This search goes through 14 films with (010) faces, one at a time, until one shows an electron affinity of 4.7 eV within 0.1 eV. Method: PBE+D3(BJ) in GPAW 26.7.0. Structures were relaxed beforehand with PBE.

Each candidate and its band gap, computed earlier:

| candidate | crystal structure | film | band gap (eV) |
|---|---|---|---|
| BiSb3Te3Se3(010) | Cm | 4.2 Å | 1.523 |
| Al2Ga2InAs2P3(010) | Cm | 8.0 Å | 1.316 |
| Hg3TeSe2(010) | Imm2 | 13.6 Å | 0.253 |
| Al3GaAs3P(010) | Cm | 10.0 Å | 0.864 |
| B2AsN(010) | C2/m | 6.6 Å | 0.304 |
| Al4SbAsP2(010) | Cm | 10.1 Å | 0.704 |
| ZnBe3O4(010) | Amm2 | 17.0 Å | 2.491 |
| Ga6As5P(010) | Cm | 6.1 Å | 0.401 |
| GeSnO4(010) | P2_12_12 | 10.2 Å | 1.199 |
| ZnSiN2(010) | Pna2_1 | 9.5 Å | 2.418 |
| Al2GaP3(010) | Cc | 11.7 Å | 1.232 |
| SnSiO4(010) | Cmmm | 9.8 Å | 1.145 |
| Li2AgBr3(010) | C2/m | 18.0 Å | 2.438 |
| Al2O3(010) | Pnnm | 19.4 Å | 3.211 |

The choice follows earlier results for films with (010) faces: those with a larger band gap mostly have a smaller electron affinity. Al2O3(010) is calculated first and gives 4.2 eV. Since the value is too low, ZnBe3O4(010) is tried next for its smaller band gap of 2.491 eV. It gives 4.0 eV. Contrary to the rule of thumb, ZnBe3O4(010) moved away from the target, so the band gap is not all that matters. The search continues. To raise the result, the next crystal has a smaller band gap: BiSb3Te3Se3(010), at 1.523 eV. Its calculation gives 3.2 eV. Against the rule of thumb, BiSb3Te3Se3(010) moved the result away from the target. So the band gap is not the only factor. Searching on. To raise the result, the next crystal has a smaller band gap: Hg3TeSe2(010), at 0.253 eV. Its calculation gives 4.9 eV. A linear estimate from the last two results points to a band gap near 0.402 eV. The closest remaining candidate is Ga6As5P(010), at 0.401 eV, which gives 4.7 eV. The calculation for Ga6As5P(010) gives 4.7 eV, which meets the target. Total: five runs.